In this example, the question is at which biaxial strain in the (0001) plane the volume per atom of Ga2O3 (R-3c) reaches 9.983 Å³, within 0.010 Å³. To answer it, we run calculations with PBE in VASP 6.6.1. For this question, the allowed settings are -1, -0.5, 0, +0.5 and +1 %. A run at any other setting is not possible.

To begin, a run at +1 % yields 10.238 Å³. So far the value is too high. Since stretching a crystal usually gives it more volume, the next setting should lie on the side this points to, so we try 0 %. It gives 10.107 Å³. From the last two runs, a linear estimate puts the target at roughly -0.95 %. We take -1 %, the nearest available setting, and obtain 9.976 Å³. This result is close enough to the target of 9.983 Å³, and the search stops here after three runs.